Finding the pressure that gives CdAs2 (I4_122) a target band gap

Calculations with PBEsol, done in VASP, are used to find the pressure at which the band gap of CdAs2 (I4_122) comes to 0.24 eV, within a tolerance of 0.01 eV. For reference, the available settings are 0, 1.5, 3 and 4.5 GPa, and no others.

A first run is made at 0 GPa. The result is 0.26 eV.

A value above the target at the outermost setting leaves settings on one side only. The next, 1.5 GPa, yields 0.24 eV. The result meets the target within the tolerance, which ends the search after two runs.